Which of 10 crystals of three elements has a maximum zone-centre phonon frequency without LO shift of 180.4 cm⁻¹, within 20.0 cm⁻¹, is determined by calculating the maximum zone-centre phonon frequency without LO shift of one candidate at a time with HSE06 in the unnamed plane-wave code.

The table below lists the volume per atom of each candidate, taken from earlier calculations.

```
candidate	structure	volume per atom (Å³)
V6GeSn	Pm-3	14.0
TaV3C4	Pm-3m	9.4
In4NiPd	P4/mmm	20.7
Zn2AlCu5	I4/mmm	12.7
CoNiO2	R-3m	9.4
TaW2Mo3	P4/mmm	15.9
TiVC2	R-3m	9.3
HfTi2C3	Immm	10.9
HfTaSi	P4/nmm	17.8
Sc2Ge2O7	C2/m	12.5
```

For crystals of three elements, earlier results indicate that the maximum zone-centre phonon frequency without LO shift is mostly lower where the volume per atom is larger. This trend is used to select the next candidate. HfTaSi is calculated first. Its maximum zone-centre phonon frequency without LO shift is 370.1 cm⁻¹. This is above the target, so a crystal with a larger volume per atom is taken next: In4NiPd, with a volume per atom of 20.7 Å³. It gives 181.5 cm⁻¹. With this result the target of 180.4 cm⁻¹ is met within the tolerance, and the search among the crystals ends here.